What we want is the pressure at which MgB2 (P6/mmm) has a mean nearest-neighbour distance of 1.95 Å, give or take 0.01 Å. To find it, we run PET-OMat-S calculations in UPET. The runs available to us cover 0, 5, 10 and 20 GPa, and nothing in between.

First we try 5 GPa, which gives 2.00 Å. With the value too high, and given that pressure usually brings the atoms closer together, the next setting to try is 10 GPa. It gives 1.98 Å.

If the change were linear, the target would be at about 17.5 GPa. Nearest to that is 20 GPa, and the run there gives 1.95 Å. So we are within the tolerance of the target and can stop here.